My target is a band gap of 6.352 eV for MgO (rock salt), with a tolerance of 0.020 eV. I vary the biaxial strain in the (001) plane and calculate each setting with HSE06@PBE in GPAW. All structures were relaxed beforehand with r2SCAN, and I kept them fixed for the calculations reported here. I can only run calculations at the following settings: -1.6, -0.8, 0, +0.8 and +1.6 %.

I started at -0.8 %, which gives 6.725 eV. That is too high, but from one run I cannot yet say which way the setting should change. A second run at 0 % gives 6.630 eV. Fitting a line to the last two runs puts the target at about +2.34 %, so I went to +1.6 % as the nearest setting. It gives 6.364 eV. This meets the target within the tolerance, so I concluded the search after three runs.

Below is the full list of my runs up to this point, given in the order I ran them.

| strain (%) | band gap (eV) |
|---|---|
| -0.8 | 6.725 |
| 0 | 6.630 |
| 1.6 | 6.364 |